The search concerned 10 crystals of space group P3m1. A minimum direct gap of 1.96 eV, with a tolerance of 0.07 eV, was to be found, and the candidates were calculated one at a time at the LDA level with SIESTA.

The table below gives the formation energy of each candidate, as obtained in earlier calculations.

| candidate | formation energy (eV/atom) |
|---|---|
| Ca2AsI | −1.6113 |
| W2Te3Se | −0.1368 |
| YScInN3 | −1.6563 |
| Al4Sb3As | −0.2180 |
| MgCdHgSe3 | −0.6655 |
| BeHgS2 | −0.6845 |
| ZrSiC2 | −0.0566 |
| YAl5N6 | −1.8058 |
| LiAlS2 | −1.2887 |
| HfSeS | −1.5986 |

The selection is guided by earlier results for crystals of space group P3m1, in which a higher formation energy mostly went with a smaller minimum direct gap.

1. MgCdHgSe3 was calculated first, yielding a minimum direct gap of 0.31 eV.
2. A result below the target was obtained, so YAl5N6 was selected, having a lower formation energy of −1.8058 eV/atom. The calculation gave 2.54 eV.
3. A linear estimate from the last two results indicated a formation energy of about −1.5092 eV/atom. The nearest remaining candidate, HfSeS (−1.5986 eV/atom), yielded 1.41 eV.
4. Drawing a straight line through the previous two results pointed to a formation energy of about −1.6994 eV/atom. Among those left, YScInN3 (−1.6563 eV/atom) was closest. Its result was 1.97 eV.

This crystal is therefore the one that was sought, and the search is ended.